Using VASP with B1WC, candidates from 8 crystals that contain sulfur are calculated one by one until one has a band gap of 2.834 eV within 0.080 eV. Structures used here were relaxed beforehand with r2SCAN. Known values of mean atomic mass for the candidates are as follows.

```
candidate	mean atomic mass (u)
BeAu2SnS4 (I-4)	81.2
Bi2SO2 (Pnnm)	96.4
AuCSN (R3m)	63.8
CuInS2 (P-4m2)	60.6
Pb5SeS4 (C2/m)	124.3
Sc2CuAgS4 (I-42m)	48.7
Cu2HgSiS4 (Pmn2_1)	60.5
Na2BeSnS4 (I-4)	37.7
```

Earlier results for crystals that contain sulfur show that those with a higher mean atomic mass mostly have a smaller band gap. This guides the choice.

The first candidate is Cu2HgSiS4, and its band gap comes out as 1.595 eV. Since the result falls short of the target, Na2BeSnS4 follows, with a lower mean atomic mass of 37.7 u, and yields 3.417 eV. Linear estimate: a mean atomic mass near 45.0 u. The closest remaining candidate is Sc2CuAgS4 at 48.7 u, which yields 2.515 eV. Between 37.7 u and 48.7 u is where the mean atomic mass of the wanted crystal should lie, judging by the results so far and the rule used for the search. No untried candidate lies in that range, so the search ends without a result. The closest value, 2.515 eV, belongs to Sc2CuAgS4.